Among 12 crystals of space group I-42m that contain oxygen, a crystal with a band gap of 3.947 eV (tolerance 0.200 eV) is sought. Each candidate is calculated separately with PBE in CP2K. Structures used in these calculations had been relaxed with LDA. Candidates and their known mean atomic mass:

```
candidate  mean atomic mass (u)
Mn2SiO4                      29
ScAl2BiO6                    40
Co2SiO4                      30
Zn2SiO4                      32
Cu2SiO4                      31
LuScAl2O6                    37
Hf3TiO8                      59
Zr3TiO8                      37
LuYAl2O6                     41
LaLuAl2O6                    46
Fe2SiO4                      29
Cs2RbTaO8                    55
```

For crystals of space group I-42m that contain oxygen, earlier results indicate that mean atomic mass and band gap mostly rise together: a higher mean atomic mass goes with a larger band gap. This relation is used to select candidates. Starting with ScAl2BiO6, the calculation yields a band gap of 2.782 eV. The value is too low. LaLuAl2O6, with its higher mean atomic mass of 46 u, is calculated next and yields 3.826 eV. The value lies within the tolerance around the target of 3.947 eV, so this crystal is the one sought.